**Shortest interatomic distance of Ta5Si3 (I4/mcm) as a function of pressure, and where it meets the target**

Using PBEsol in the unnamed plane-wave code, I looked for the pressure that brings the shortest interatomic distance of Ta5Si3 (I4/mcm) to 2.379 Å, to within 0.001 Å. Keep in mind that we can run it at -2, 0, 1.5 and 5 GPa, and at no other setting.

I started at 0 GPa, which gave 2.395 Å.

The value so far is too high. Since pressure usually brings the atoms closer together, the next setting belongs on the side that corrects this, so I tried 5 GPa, which gives 2.379 Å. This result is close enough to 2.379 Å, so no further runs are needed. The search took two runs in total.